We set out to find which of 14 crystals of space group I-4m2 has a maximum zone-centre phonon frequency without LO shift of 720.3 cm⁻¹, within 20.0 cm⁻¹, calculating the maximum zone-centre phonon frequency without LO shift with PET-OMat-S in UPET 0.3.1 for one candidate at a time.

The volume per atom of each candidate is known from earlier calculations and is listed in the table below.

```
candidate    volume per atom (Å³)
Al3AsP2                    21.720
GeSb2Te2Se2                29.857
NaFeNiAs2                  17.502
TaAl2Ni                    14.738
CdCo4O5                    13.092
Ti2V2CN                    12.239
LaCoCuGe2                  17.895
Cd3Se2S                    28.599
ScAl2N3                    11.914
ZrTaCoSi2                  15.797
CaMnCoP2                   14.766
BaCoCuAs2                  20.792
YFeNiSi2                   14.798
CoNiPt2                    13.410
```

The selection was guided by the trend seen earlier for crystals of space group I-4m2, in which a larger volume per atom mostly comes with a lower maximum zone-centre phonon frequency without LO shift.

1. For GeSb2Te2Se2, the first candidate, the maximum zone-centre phonon frequency without LO shift turned out to be 137.2 cm⁻¹.
2. This is too low, so we turned next to a crystal with a smaller volume per atom, namely Ti2V2CN, whose volume per atom is 12.239 Å³. It gave 713.6 cm⁻¹.

This is the crystal that was sought, so the search ended here after two runs.